**Screening crystals of space group P312 for band gap**

Which of 10 crystals of space group P312 has a band gap of 2.3 eV, within 0.1 eV? Candidates are calculated one after another with PBE in GPAW.

Earlier calculations give the volume per atom of each candidate, as listed below.

```
candidate  volume per atom (Å³)
SrMoSnO6                   14.9
NbPbAsO6                   14.1
LaTiBiO6                   14.7
CaNbAsO6                   12.9
Ti6VW3Si6                  15.1
CaMoSnO6                   13.8
Ti6V3WSi6                  14.7
TaNbAl10                   16.4
SrNbAsO6                   14.0
LaTiSbO6                   13.9
```

Earlier results for crystals of space group P312 show that those with a larger volume per atom mostly have a smaller band gap. This guides the choice among the candidates.

1. NbPbAsO6 comes first. Its band gap is 1.2 eV.
2. The value is below the target. A candidate with a smaller volume per atom, CaNbAsO6 at 12.9 Å³, gives 2.3 eV.

That value meets the target of 2.3 eV, so this crystal is the one looked for.